# Search for the biaxial strain in the (001) plane that gives ZnS (zinc blende) a target minimum direct gap

At which biaxial strain in the (001) plane does ZnS (zinc blende) have a minimum direct gap of 1.83 eV? A deviation of up to 0.02 eV is accepted. The search uses LDA (VWN) calculations run in FLEUR. The geometries come from a prior relaxation with PBEsol. Calculations can be performed at -1.2, 0, +1.2 and +2.4 % and at no other setting.

At +2.4 %, the first run gives 1.79 eV.

Step one took the extreme setting. The value came out too low. This leaves settings on a single side. +1.2 % is chosen next. The result is 1.89 eV. Between +1.2 % and +2.4 % there is no further setting. Their results enclose the target of 1.83 eV. Each result is outside the tolerance. The nearest is +2.4 %. It gives 1.79 eV. The target would be reached at about +1.9 % on a straight line.